In this example we had 14 crystals of space group P-43m that contain tellurium and wanted to find one with a minimum optical phonon frequency of 40.3 cm⁻¹, within 2.0 cm⁻¹. We calculated the minimum optical phonon frequency with PET-OMAD-S in UPET, one candidate at a time.

The volume per atom of each candidate was already known from earlier calculations. We listed these values in the table below.

| candidate | volume per atom (Å³) |
|---|---|
| Na3VTe4 | 52.7 |
| Zn4TeSe3 | 23.7 |
| Na2Zn3Te4 | 29.6 |
| Cd4Te3Se | 32.7 |
| Cu3SbTe4 | 24.1 |
| Li3VTe4 | 34.6 |
| Na2Cd3Te4 | 33.6 |
| Mg4TeSe3 | 27.8 |
| CaLi3GaTe4 | 29.2 |
| Na2Ca3Te4 | 40.6 |
| SrLi3GaTe4 | 30.8 |
| Cd4TeSe3 | 29.6 |
| NbCu3Te4 | 25.3 |
| BaLi3GaTe4 | 32.6 |

Our choice was guided by earlier results for crystals of space group P-43m that contain tellurium. In those, a larger volume per atom had mostly come with a lower minimum optical phonon frequency. As the first candidate we took CaLi3GaTe4. The result was 52.5 cm⁻¹. The result was above the target. We therefore picked Na2Cd3Te4, with a larger volume per atom of 33.6 Å³, and got 36.0 cm⁻¹. A straight line through the last two results gave about 32.5 Å³ for the volume per atom we needed. The closest candidate still available was BaLi3GaTe4, at 32.6 Å³, and it gave 41.6 cm⁻¹. The value lay within the tolerance, so this crystal was the one, and the search was complete after three runs.